To find a crystal with an elastic constant C44 of 24 GPa, within 6 GPa, among 11 crystals that contain tantalum, we calculate the elastic constant C44 of the candidates one by one, with PET-MAD-S 1.6 in UPET.

The table below gives the volume per atom of the candidates, as found in earlier calculations.

| candidate | volume per atom (Å³) |
|---|---|
| TaAl5 (P-3m1) | 16.366 |
| Sc2TaVO8 (I-4) | 10.710 |
| Ta3VC4 (Pm-3m) | 10.659 |
| Ta3VS10 (P-4) | 22.989 |
| Ta2Nb3VN6 (P3m1) | 10.495 |
| Ta2V3CN4 (I4/mmm) | 9.613 |
| Ta3Pd2 (I4/mmm) | 16.729 |
| TaNb2Mo3 (P4/mmm) | 16.823 |
| TaAg3 (Cu3Au type) | 17.213 |
| Zr2Ta3C5 (I4/mmm) | 11.872 |
| TaRh3 (Cu3Au type) | 14.468 |

In earlier results for crystals that contain tantalum, the volume per atom and the elastic constant C44 mostly move in opposite directions: a larger volume per atom tends to come with a lower elastic constant C44. This informs which candidate we take.

We start with Ta2Nb3VN6, which gives 211 GPa.

Since the value is too high, we pick a candidate with a larger volume per atom. That is Ta3VS10, at 22.989 Å³, which yields 24 GPa.

So this is the crystal in question, and no further candidates need to be checked.